**Which biaxial strain in the (0001) plane brings Ga4TeSeS2 (P3m1) to the set density**

Target: a density of 4.884 g/cm³ for Ga4TeSeS2 (P3m1), within 0.010 g/cm³, to be reached by adjusting the biaxial strain in the (0001) plane. Runs use PBE+D3(BJ) in GPAW. Possible settings: -3, -2, -1 and 0 % only.

Run one is at 0 % and gives 4.671 g/cm³. Current result too low, and stretching a crystal usually lowers its density, so the search moves to −1 %. Result: 4.739 g/cm³. The last two runs give a linear estimate of about −3.1 %. Nearest available: −3 %, with 4.883 g/cm³. Close enough to 4.884 g/cm³, and the search stops here.